**Finding a target band gap among crystals that contain hafnium**

Sought is a crystal among 12 crystals that contain hafnium whose band gap is 3.473 eV (within 0.200 eV). Candidates are calculated one after the other with LDA, using VASP. All structures had been relaxed beforehand, with PBEsol.

Already available for all candidates is the mean atomic mass, as listed below.

```
candidate           mean atomic mass (u)
HfTa4C5 (R-3m)                        96
Ba2ZrHfO6 (P4/mmm)                    64
ZrHf3S8 (I-42m)                       74
Hf4Ta5NbSi6 (P3)                     118
Sr2ZrHfO6 (I4/m)                      54
Zr2HfTiO8 (P-42m)                     45
Ba2HfVS6 (P-3m1)                      70
Cs2HfCl6 (Fm-3m)                      73
ZrHfGe2O6 (Pmm2)                      51
Ba2Hf2P3I3 (P-6m2)                   111
Hf2Si2TeS (P4mm)                      95
Zr2HfTiO8 (Amm2)                      45
```

Earlier results for crystals that contain hafnium show that those with a higher mean atomic mass mostly have a smaller band gap. This was used to guide the choice of candidates.

First, ZrHf3S8 is tried, giving 0.882 eV. Since the value is too low, a lower mean atomic mass is looked for. Zr2HfTiO8 (P-42m) (45 u) is chosen and gives 3.362 eV. With this, the sought crystal is found, and no further candidates were calculated.